Finding the pressure that gives AsI3 (R-3) a target volume per atom

I look for the pressure at which the volume per atom of AsI3 (R-3) comes to 31.934 Å³, within 0.300 Å³, using r2SCAN+D3(BJ) in GPAW. The available settings are 0, 1, 2 and 4 GPa, and I have no runs between them.

I start at 0 GPa, which gives 38.285 Å³. The last result was too high. Since pressure lowers the volume per atom, the target lies toward 1 GPa, and that run gave 35.373 Å³.

Drawing a straight line through the last two results, I expect the target at about 2.2 GPa. At 2 GPa, the nearest setting, I get 33.922 Å³. A linear estimate from the last two runs puts the target near 3.4 GPa, so I run at 4 GPa, the closest available setting. It gives 31.941 Å³. This falls within the tolerance, so I ended the search.